**Target band gap in crystals that contain gallium: candidate search**

Target: a band gap of 3.19 eV, within 0.20 eV, among 15 crystals that contain gallium. Candidates are calculated one at a time with HSE06 in the unnamed plane-wave code. Geometry relaxation was done separately, with PBEsol.

Candidates and their known mean atomic mass:

| candidate | structure | mean atomic mass (u) |
|---|---|---|
| MnGa2O4 | spinel | 36.9 |
| AlGaAsN | P3m1 | 46.4 |
| Na2GaNiF7 | Imma | 27.9 |
| Ga2AsN | R3m | 57.1 |
| Sc3GaN4 | Fmmm | 32.6 |
| Mn2GaCo | F-43m | 59.6 |
| Ga3AlN4 | P3m1 | 36.5 |
| Al2GaB2P5 | R3m | 30.0 |
| Al3GaIn2P6 | Cm | 47.2 |
| GaInO3 | P6_3/mmc | 46.5 |
| AlGa2Sb4As | P-4m2 | 91.0 |
| GaIn4P5 | R3m | 68.4 |
| Sc2GaCo | P4/mmm | 54.6 |
| GdY3Ga4O12 | Pm | 44.7 |
| ScAl2GaO6 | R3 | 26.5 |

Guide for the choice: in earlier results on crystals that contain gallium, those with a higher mean atomic mass mostly had a smaller band gap. Candidate 1, AlGaAsN: band gap 0.00 eV. Below target. ScAl2GaO6, whose mean atomic mass is lower at 26.5 u, gives 6.60 eV. By a linear estimate from the last two results, the target lies at about 36.8 u in mean atomic mass. Next is MnGa2O4 (36.9 u): 3.13 eV. This crystal matches the target of 3.19 eV. The search ends after three runs.